## Biaxial strain in the (100) plane as a control on the volume per atom of LaVO4 (I4_1/amd)

Calculations with PET-OMat-S in UPET 0.3.1 are used to determine the biaxial strain in the (100) plane at which LaVO4 (I4_1/amd) has a volume per atom of 15.83 Å³, to within 0.03 Å³. It should be kept in mind that the calculations were restricted to -1, 0, +1 and +2 %.

The search opens with a run at 0 %, which gives 15.61 Å³.

The current value is too low, and the physics offers a clear guide here: stretching a crystal usually gives it more volume. Following this, the search turns to +2 %, where the value is 16.04 Å³.

A straight line through the last two runs reaches the target at about +1.0 %. The nearest available setting is +1 %, which gives 15.82 Å³.

This meets the target of 15.83 Å³ within the tolerance, which concludes the search after three runs.